# Search over pressure for a target static permittivity of SiO2 (rutile)

The target is a static permittivity of 11.5 for SiO2 (rutile), with a tolerance of 0.1. The setting varied is pressure, and each point is calculated with PBE in VASP. Runs are restricted to 0, 3, 6, 9 and 12 GPa, with no intermediate settings possible.

At 9 GPa, the first calculation yields 10.5.

The value is below the target. To see the direction of change, the next run is at 3 GPa, which gives 11.1.

The last two runs, joined by a straight line, point to about −1.0 GPa. At 0 GPa, the nearest setting available, the result is 11.5.

The tolerance is met, and the search concludes.